## The mean nearest-neighbour distance of LaYScAlO6 (R3) as a function of strain along [11-20] under uniaxial stress

In this example, runs with r2SCAN+rVV10 in VASP are made at different settings of strain along [11-20] under uniaxial stress until the mean nearest-neighbour distance of LaYScAlO6 (R3) lies within 0.0005 Å of 2.0154 Å. Runs can be carried out at -1.5, -1, -0.5 and 0 %, and at no other setting.

Starting at 0 %, the calculation gives 2.0185 Å. The current value is too high, and stretching a crystal usually moves its atoms apart. Accordingly, -0.5 % is chosen next. It gives 2.0151 Å. Since this value is within the tolerance, no further run is needed. In total, the search took two runs.